The question here is at which biaxial strain in the (001) plane the mean nearest-neighbour distance of Bi2SeO2 (I4/mmm) reaches 2.4892 Å, within 0.0020 Å, and we answer it with PBEsol calculations in VASP 6.6.1. Because runs can only be done at -1.6, -0.8, 0, +0.8 and +1.6 %, the question has to be settled at one of these settings.

The search begins at 0 %, where the value is 2.5043 Å. Our current value is too high. Physics points the way here: stretching a crystal usually moves its atoms apart. Following that, we moved to -0.8 % and obtained 2.4964 Å.

From a straight line through the previous two points, the target should lie at roughly -1.53 %. Running at the nearest setting, -1.6 %, gives 2.4885 Å. That is close enough to the target of 2.4892 Å, and no further runs are needed.

Here is the full list of runs from this page, kept in the order we ran them.

| strain (%) | mean nearest-neighbour distance (Å) |
|---|---|
| 0 | 2.5043 |
| -0.8 | 2.4964 |
| -1.6 | 2.4885 |